Setting the shortest interatomic distance of AlN (wurtzite) by varying the biaxial strain in the plane normal to [001]

At which biaxial strain in the plane normal to [001] does the shortest interatomic distance of AlN (wurtzite) reach 1.919 Å, within 0.001 Å? Runs with PBE in the unnamed plane-wave code answer this. Runs are restricted to 0, +0.6, +1.2 and +1.8 %, and the search is confined to these settings.

Starting at 0 %, the result is 1.902 Å. It is known that stretching a crystal usually moves its atoms apart. Because the current value is too low, the next run used +0.6 % and obtained 1.910 Å. A straight line through the last two runs reaches the target at about +1.28 %. The nearest available setting, +1.2 %, gives 1.917 Å. That moved toward the target without reaching it, so the search goes on to +1.8 %, which gives 1.919 Å. Since the result is within the tolerance, the search ends.